We seek the biaxial strain in the (010) plane at which HfGeO4 (Cmmm) has a minimum optical phonon frequency of 101.44 cm⁻¹, to within 3.00 cm⁻¹, and determine it with PBEsol calculations in VASP 6.6.1. Calculations are available only at the following settings: -2.4, -1.6, -0.8 and 0 %.

At 0 %, the starting point, the result is 132.02 cm⁻¹. A value that is too high at the very edge of the range leaves only one side to search. Of the settings on that side, -1.6 % comes next. It gives 99.91 cm⁻¹. The result meets the target of 101.44 cm⁻¹ within the tolerance, which ends the search after two runs. For completeness, interpolation between the runs gives about -1.524 % for exactly 101.44 cm⁻¹.